Goal: the biaxial strain in the (001) plane at which the net spin moment per atom of TaCrN2 (P4/mmm) reaches 0.627 μB, within 0.004 μB. Calculations use LDA in FLEUR MaX-R8.1. Relaxation of the structures preceded these runs and used PBEsol. The choice is limited to 0, +1.5, +3 and +4.5 %. Runs at other settings are not possible.

The first run is at 0 %. It gives 0.538 μB.

Run one was at an extreme setting. The value was below the target. Only one direction is left to search. +3 % was tried next. Result: 0.591 μB.

A straight line through the last two runs reaches the target at about +5.0 %. The nearest available setting is +4.5 %. It gives 0.625 μB.

The target was 0.627 μB. This result is within the tolerance. No further runs are needed.